## Search of crystals of space group I-4m2 for a target mean nearest-neighbour distance

Among 13 crystals of space group I-4m2, one with a mean nearest-neighbour distance of 2.47 Å, within 0.03 Å, is sought. Calculations use PET-MAD-S 1.6 in UPET 0.3.1, one candidate per run.

For guidance, the already known mean atomic mass of the candidates is tabulated below.

\begin{tabular}{lr}
\hline
candidate & mean atomic mass (u) \\
\hline
AlGa4As5 & 68.05 \\
MgZn4Te3Se2 & 82.66 \\
Mg2Zn3O5 & 32.47 \\
Al2BN3 & 17.80 \\
Al3Ga2As5 & 59.50 \\
GaB2P3 & 30.71 \\
GeSb2Te2Se2 & 104.18 \\
LaAgSO & 73.71 \\
TiSnO4 & 38.43 \\
MgZn2O3 & 33.84 \\
SnAs2Te2S2 & 83.98 \\
CdHg4Se5 & 130.96 \\
LaTa2AgO7 & 65.52 \\
\hline
\end{tabular}

Within crystals of space group I-4m2, earlier results link a higher mean atomic mass to a larger mean nearest-neighbour distance in most cases. The selection relies on this. MgZn2O3 is calculated first. Its mean nearest-neighbour distance is 1.97 Å. The result is below the target, so the next candidate has a higher mean atomic mass: MgZn4Te3Se2, at 82.66 u. It gives 2.58 Å. Joining the last two results by a straight line gives a mean atomic mass of roughly 73.86 u for the target. The closest candidate left is LaAgSO, with 73.71 u. It gives 2.58 Å. The result is above the target, so the next candidate has a lower mean atomic mass: LaTa2AgO7, at 65.52 u. It gives 2.04 Å. From a straight line through the two latest results, the target corresponds to a mean atomic mass of about 72.04 u. The next candidate is AlGa4As5, at 68.05 u, with a result of 2.46 Å. This crystal is the one sought. The search is complete.